**Screening selenium-doped crystals that contain phosphorus for a target substitution energy**

Among 13 selenium-doped crystals that contain phosphorus, a crystal with a substitution energy of −1.201 eV, within 0.060 eV, is sought. The candidates are calculated individually with MACE-MPA-0 in MACE. The distance to the site's neighbours of each candidate is known from earlier calculations and is listed below.

```
candidate  crystal structure                                                                defect  mean distance to neighbours (Å)
NbP                   I4_1md                                            Se-doped, cell of 36 atoms                            2.565
InP              zinc blende                                            Se-doped, cell of 32 atoms                            2.579
BaLiP                  P-62m                                            Se-doped, cell of 27 atoms                            3.099
Cu4SnP10                 R3m                                            Se-doped, cell of 30 atoms                            2.414
Al2PN                   P3m1                                            Se-doped, cell of 36 atoms                            2.431
Al4SbAs2P               Pmm2                                            Se-doped, cell of 32 atoms                            2.571
Ge4P2BrCl                  –                                     Se-doped, sheet, cell of 32 atoms                            2.484
AlIn2SbP2               P3m1                                            Se-doped, cell of 24 atoms                            2.700
GaAlP2                 P-4m2                                            Se-doped, cell of 32 atoms                            2.551
Ga3As2P                 P3m1  Se-doped, +0.5% biaxial strain in the (0001) plane, cell of 24 atoms                            2.592
In6As5P                 P3m1                                            Se-doped, cell of 48 atoms                            2.783
NbAsP                   C2/m                                            Se-doped, cell of 36 atoms                            2.322
AlGa2P3                 Imm2                                            Se-doped, cell of 30 atoms                            2.556
```

Earlier results for selenium-doped crystals that contain phosphorus show that those with a larger distance to the site's neighbours mostly have a lower substitution energy. This relation guides the choice of the next candidate. The first candidate is Se-doped NbAsP, with a substitution energy of 0.351 eV. Being too high, the last result points to a larger distance to the site's neighbours. Se-doped AlIn2SbP2, with 2.700 Å, is calculated next and gives −0.230 eV. The value lies above the target. Moving to a larger distance to the site's neighbours, the next choice is Se-doped In6As5P (distance to the site's neighbours: 2.783 Å), with the result −0.240 eV. The result is too high, so a crystal with a larger distance to the site's neighbours is taken next: Se-doped BaLiP, with a distance to the site's neighbours of 3.099 Å. It gives −1.204 eV. This candidate satisfies the target within the tolerance, which completes the search after four runs.